Matching a target density in K2TeOF4 (Cmcm) by varying the pressure

For K2TeOF4 (Cmcm), the aim is a density of 4.05 g/cm³ within 0.02 g/cm³. The pressure is varied, and each setting is calculated with r2SCAN in VASP. Only the settings 0, 1.5, 3 and 4.5 GPa were available for the runs.

A first calculation at 0 GPa gives a value of 3.57 g/cm³. With the value too low, the choice of the next setting follows from the fact that pressure raises the density. Accordingly, 3 GPa is tried next, and it yields 3.92 g/cm³. Drawing a straight line through the two most recent points gives roughly 4.1 GPa for the target. The closest setting we can use is 4.5 GPa, and it yields 4.05 g/cm³. Since this matches the target of 4.05 g/cm³ within the tolerance, no further runs are needed.